What strain along a shortest lattice vector under uniaxial stress brings the electron affinity of Sb2Te3 (single layer) to 4.319 eV, within 0.009 eV? This was settled by calculations with PBEsol, using GPAW. The settings at which runs are possible are limited to -1.6, -0.8, 0, +0.8 and +1.6 %.

A first run was made at 0 % and gave 4.264 eV. Too low a value was obtained, and one run does not show which way to go. A second run at −0.8 % gave 4.220 eV. A straight line through the last two runs reaches the target at about +1.00 %. The nearest available setting, +0.8 %, was run next and gave 4.317 eV. This agrees with the target of 4.319 eV within the tolerance. In total, three runs were made.

A complete list of the runs is given below, in chronological order.

```json
[
  {"strain (%)": 0, "electron affinity (eV)": 4.264},
  {"strain (%)": -0.8, "electron affinity (eV)": 4.220},
  {"strain (%)": 0.8, "electron affinity (eV)": 4.317}
]
```